Finding a crystal with a given minimum direct gap among crystals of space group P-6m2

There are 11 crystals of space group P-6m2 to choose from. The aim is a minimum direct gap of 0.38 eV, within 0.04 eV. Candidates are calculated one after the other with vdW-DF-cx in SIESTA. Each candidate is listed with its mean atomic mass, which is known beforehand.

| candidate | mean atomic mass (u) |
|---|---|
| ZnPbS2 | 84 |
| GaInSe2 | 86 |
| CsCdHCO3 | 44 |
| RbCdHCO3 | 37 |
| CdAgHCO3 | 40 |
| GeSiC2 | 31 |
| CaInH2N | 34 |
| GaBAsN | 42 |
| KCdHCO3 | 30 |
| Sc3GaN4 | 33 |
| GaInTe2 | 110 |

Among crystals of space group P-6m2, a higher mean atomic mass mostly goes with a smaller minimum direct gap. We use this to guide the search.

The first candidate is RbCdHCO3. Its minimum direct gap comes out as 1.10 eV. Too high. We move to a higher mean atomic mass and select ZnPbS2, with 84 u. There the value is 0.70 eV. The value is too high. A higher mean atomic mass is called for, so GaInTe2 comes next (110 u). The result is 0.29 eV. This is too low. The next candidate should have a lower mean atomic mass. We take GaInSe2, with a mean atomic mass of 86 u. It gives 0.41 eV. With this result the target is met. The search ends here.